# Searching crystals of space group R32 for a target formation energy

We calculate the formation energy of 13 crystals of space group R32 one by one with PBE in VASP 6.6.1 until one reaches −2.3680 eV/atom within 0.1000 eV/atom. The table below lists the known mean atomic mass of every candidate.

| candidate | mean atomic mass (u) |
|---|---|
| CaRu2SnO6 | 45.69 |
| TiAl2BiO6 | 40.68 |
| HgSiO3 | 55.33 |
| SnPbO3 | 74.78 |
| Zn5Si | 59.16 |
| Ba2Sc3Au3O8 | 70.53 |
| Ba3Cu3SiGe2 | 86.22 |
| LaAl2FeO6 | 34.47 |
| LiTiC2O6 | 17.48 |
| Sc2TiPbO6 | 44.10 |
| LaLu2SbO6 | 70.66 |
| GaInTe3 | 113.47 |
| RbBe2BO3F2 | 22.26 |

For crystals of space group R32, earlier results link a higher mean atomic mass to a mostly higher formation energy, and the search relies on this link.

1. We begin with HgSiO3, which gives −1.3620 eV/atom.
2. The result is too high. A lower mean atomic mass points to LaAl2FeO6, with 34.47 u, and the calculation gives −2.5640 eV/atom.
3. Drawing a straight line through the two latest results, we expect the target at a mean atomic mass of about 37.87 u. We take TiAl2BiO6, at 40.68 u the closest left, and obtain −2.3190 eV/atom.

The value lies within the tolerance, so this is the crystal in question and no further candidates need checking.